This search looks among 10 sheets that contain selenium for an electron affinity of 5.27 eV within 0.05 eV. Candidates are taken one by one, and each is calculated with LDA in VASP 6.6.1. The structures were not relaxed with the method used for these calculations. They come from an earlier relaxation with rVV10. From earlier calculations we already know the band gap of every candidate, as the following table shows.

```
candidate,form,band gap (eV)
GeSe,4 layers,0.88
Ge2SeS,single layer,1.43
MoSe2,single layer,1.39
Bi4Se3S3,single layer,0.97
Sc2Ge2Se5,2 layers,0.84
HfIn2Se3,2 layers,0.23
WSe2,3 layers,1.09
GeSnSb4Se8,2 layers,0.21
PbAs2Te2Se2,2 layers,0.37
Sb2Se3,2 layers,0.67
```

The choice is guided by earlier results for sheets that contain selenium, in which a larger band gap mostly goes with a smaller electron affinity.

The first candidate is MoSe2, and its electron affinity comes out as 4.21 eV. This is too low, so we move to a crystal with a smaller band gap: Sb2Se3, with 0.67 eV. It gives 4.72 eV. Because the last result is too low, the next choice is HfIn2Se3, a crystal with a smaller band gap (0.23 eV). It gives 3.95 eV. The result for HfIn2Se3 moved away from the target, against the rule of thumb, so the band gap is not the only factor. We continue the search. Because the last result is too low, the next choice is GeSnSb4Se8, a crystal with a smaller band gap (0.21 eV). It gives 5.26 eV. This crystal therefore meets the target of 5.27 eV, and the search is complete.